Which of 9 crystals of space group C2 has a band gap of 3.0 eV, to within 0.2 eV? Candidates are calculated one after another with PBE0 in VASP. All structures used here were previously relaxed with PBE. The mean atomic mass of each candidate is already known and is listed below.

```
candidate     mean atomic mass (u)
Zr3Hf3Ti2O16                 48.37
NaCrP2S7                     32.85
TaNbP2                       83.95
Si3GeO8                      23.74
Si3SnO8                      27.58
CdSi2PbO7                    44.34
ZnCdP2O7                     31.98
CsCrP2Se7                    72.70
TiSi3O8                      21.68
```

Among crystals of space group C2, earlier results indicate that a higher mean atomic mass mostly goes with a smaller band gap. The choice of candidates follows this trend.

Calculated first, TiSi3O8 gives a band gap of 6.9 eV. With the value too high, Zr3Hf3Ti2O16 is chosen next for its higher mean atomic mass of 48.37 u. The calculation returns 5.8 eV. That is too high, so the next candidate has a higher mean atomic mass: CsCrP2Se7, at 72.70 u. It gives 2.9 eV. This is close enough to the target of 3.0 eV, and the search concludes with this crystal after three runs.